Using PBE+D3(BJ) in VASP, we went through 12 crystals that contain sulfur one candidate at a time, looking for one with a minimum direct gap of 6.1 eV, within 0.1 eV. The mean atomic mass of each candidate is already available, as the following table shows.

| candidate | structure | mean atomic mass (u) |
|---|---|---|
| Zr4HfSe5S5 | P3m1 | 73.2 |
| HfSn4S10 | C2/m | 64.9 |
| ZrHfS4 | P-3m1 | 66.3 |
| Sb4Te2SeS3 | Pm | 91.7 |
| CdS | zinc blende | 72.2 |
| ZrHf2S6 | P-3m1 | 71.2 |
| Al4SeS3 | P3m1 | 35.4 |
| Ga8SeS7 | P3m1 | 53.8 |
| BeSO4 | F-43m | 17.5 |
| LiS2ClO2 | Imm2 | 23.1 |
| Sb2S3 | R-3m | 67.9 |
| Zr2PtSnS8 | C2/m | 62.7 |

Among crystals that contain sulfur, a higher mean atomic mass has mostly gone together with a smaller minimum direct gap in earlier results. This trend guides which candidate we try next.

For Sb4Te2SeS3, the first candidate, we obtain 0.2 eV. Since the value is too low, the next candidate should have a lower mean atomic mass. We chose BeSO4, with 17.5 u, and found 6.1 eV. BeSO4 meets the target with 6.1 eV, after two runs.